## Finding a crystal with a chosen transverse speed of sound among crystals that contain carbon

We want to find, among 14 crystals that contain carbon, a crystal with a transverse speed of sound of 3.246 km/s, allowing 0.200 km/s either way. The transverse speed of sound is calculated one candidate after another with PET-OMAD-S in UPET.

The table below gives the mean atomic mass of each candidate, which is known in advance.

| candidate | mean atomic mass (u) |
|---|---|
| HfC (rock salt) | 95.3 |
| TiMoCN (P3m1) | 42.5 |
| Hf2TiC2N (P3m1) | 73.8 |
| V2W2BC3 (Cm) | 64.6 |
| Si7SnC8 (Pm) | 25.7 |
| Ta2Nb3VC6 (C2/m) | 63.6 |
| Si5CN8 (F-43m) | 18.9 |
| Zr5Al2C3 (R-3m) | 54.6 |
| Si7GeC8 (Pm) | 22.8 |
| NbV3C4 (Pm-3m) | 36.7 |
| Si3Ge2PbC2 (Cmm2) | 57.6 |
| Ti3NbC4 (Pm-3m) | 35.6 |
| Nb2C (P-3m1) | 65.9 |
| Hf2BC (R-3m) | 95.0 |

For crystals that contain carbon, earlier results indicate that mean atomic mass and transverse speed of sound mostly run against each other. A higher mean atomic mass tends to mean a smaller value of transverse speed of sound, and we let this steer the search.

For Ta2Nb3VC6, our first candidate, the result is 3.946 km/s. The value lies above the target, so the next candidate should have a higher mean atomic mass. We take Nb2C, with 65.9 u, and obtain 2.773 km/s. The value lies below the target, so the next candidate should have a lower mean atomic mass. We take V2W2BC3, with 64.6 u, and obtain 3.309 km/s. This is the crystal we were looking for, and it took three runs to find it.